At which biaxial strain in the (001) plane does AlH3O3 (P2_12_12_1) reach a minimum direct gap of 5.716 eV, within 0.030 eV? LDA calculations in CP2K answer this. All structures had been relaxed with PBE first. Runs can be made at -2, -1, 0, +1 and +2 % only.

A first run at +2 % yields 5.382 eV.

With the extreme setting the value is too low, which leaves settings on one side only. 0 % comes next and gives 5.698 eV.

The target of 5.716 eV is met within the tolerance, and the search stops here.